For Li2TaNbO6 (R-3), the minimum direct gap depends on the strain along [1-100] under uniaxial stress. The aim is a minimum direct gap of 4.945 eV, within 0.001 eV. We calculate it with HSE06@PBE in GPAW 26.7.0. The crystal structures had been relaxed beforehand with PBEsol. The choice of setting is limited. A run can be made at -2, -1, 0, +1 and +2 % only.

The first setting is 0 %. It gives 4.931 eV. This is too low. One run does not show which way to go. A second run is therefore made at +1 %. It gives 4.899 eV.

The direction was wrong. We reverse and try −1 %, which yields 4.942 eV. The value approached the target without reaching it. We therefore go on to −2 %, which yields 4.947 eV. No available setting meets the target. The results for −2 % and −1 % enclose 4.945 eV, yet both fall outside the tolerance. Of these, −2 % comes nearest, with 4.947 eV. Linear interpolation places the target at about −1.6 %.